Which of 14 crystals of four elements has a minimum direct gap of 2.26 eV, within 0.20 eV? The minimum direct gap was calculated for one candidate at a time with PBEsol in SIESTA 5.4.2.

The following table gives the previously known mean atomic mass for every candidate.

```json
[
  {"candidate": "Na2MgSnSe4", "structure": "C2/m", "mean atomic mass (u)": 63},
  {"candidate": "Sc2GaInO6", "structure": "Cm", "mean atomic mass (u)": 37},
  {"candidate": "LuYAl2O6", "structure": "Fm-3m", "mean atomic mass (u)": 41},
  {"candidate": "Sr2ZrPbO6", "structure": "Fm-3m", "mean atomic mass (u)": 57},
  {"candidate": "ScAl2GaO6", "structure": "R3", "mean atomic mass (u)": 26},
  {"candidate": "La2ZnSiO6", "structure": "R-3", "mean atomic mass (u)": 47},
  {"candidate": "CdAu2SiS4", "structure": "I-42m", "mean atomic mass (u)": 83},
  {"candidate": "SiGe3Sn2N8", "structure": "Cm", "mean atomic mass (u)": 43},
  {"candidate": "BaTi2PbO6", "structure": "Fm-3m", "mean atomic mass (u)": 54},
  {"candidate": "MgCdHF3", "structure": "Cmcm", "mean atomic mass (u)": 32},
  {"candidate": "Ge4PbTe3Se2", "structure": "Cm", "mean atomic mass (u)": 104},
  {"candidate": "LiGaSiSe4", "structure": "I-4", "mean atomic mass (u)": 60},
  {"candidate": "MgIn4CdO8", "structure": "F-43m", "mean atomic mass (u)": 52},
  {"candidate": "SrLa2TiO6", "structure": "R32", "mean atomic mass (u)": 51}
]
```

Earlier results for crystals of four elements show that those with a higher mean atomic mass mostly have a smaller minimum direct gap. This tendency guides the choice of the next candidate. The search begins with La2ZnSiO6, which gives 4.33 eV. The next candidate is CdAu2SiS4, selected for its higher mean atomic mass of 83 u, since the previous value was too high. Its result is 0.30 eV. Linear estimate from the last two results: a mean atomic mass of about 65 u. The closest remaining candidate is Na2MgSnSe4, at 63 u. It gives 0.29 eV. The result for Na2MgSnSe4 does not follow the expected trend and moves away from the target. The mean atomic mass is therefore only a partial guide, and further candidates are considered. The next candidate is SrLa2TiO6, selected for its lower mean atomic mass of 51 u, since the previous value was too low. Its result is 2.29 eV. Since the value is within the tolerance, this crystal is identified as the one sought, and no further candidates need to be examined.